Calculations with PBEsol in GPAW search 13 films with (010) faces for an ionisation energy of 5.41 eV, within 0.08 eV. One candidate is calculated at a time. The following table shows the mean nearest-neighbour distance for each candidate, taken from earlier calculations.

```
candidate,crystal structure,film,mean nearest-neighbour distance (Å)
CsI3(010),Pnma,6.8 Å,3.1409
Zn2BeSeS2(010),Imm2,11.1 Å,2.1809
Al2AsP(010),Pmc2_1,20.4 Å,2.3877
Ga4TeSe5(010),–,"12 Å, Te at the surface",2.4010
Ge4SnTe5(010),Cm,6.3 Å,2.7032
SiGeO4(010),Cmmm,9.2 Å,1.8079
Ge4TeSeS2(010),Cm,5.9 Å,2.4458
HfTiO4(010),P2_12_12,5.1 Å,1.8630
In2IBr(010),Amm2,7.0 Å,2.9707
ZnInAgTe3(010),Cm,4.5 Å,2.6155
GeSe2(010),Fdd2,15.7 Å,2.3813
AlInP2(010),Cm,6.0 Å,2.3934
Ge2Sb2Te5(010),Cm,6.0 Å,2.7525
```

For films with (010) faces, earlier results link a larger mean nearest-neighbour distance with a lower ionisation energy in most cases. The choice of the next candidate followed this rule. The search begins with Ge2Sb2Te5(010), which gives 4.38 eV. The result is too low. The next crystal, GeSe2(010), has a smaller mean nearest-neighbour distance of 2.3813 Å. It yields 5.83 eV. A straight line through the last two results puts the target at a mean nearest-neighbour distance of about 2.4888 Å. Of the remaining candidates, Ge4TeSeS2(010) comes nearest, with 2.4458 Å. It gives 4.83 eV. This lies below the target. A smaller mean nearest-neighbour distance is needed. Al2AsP(010) has 2.3877 Å and gives 5.38 eV. This crystal is therefore the one sought.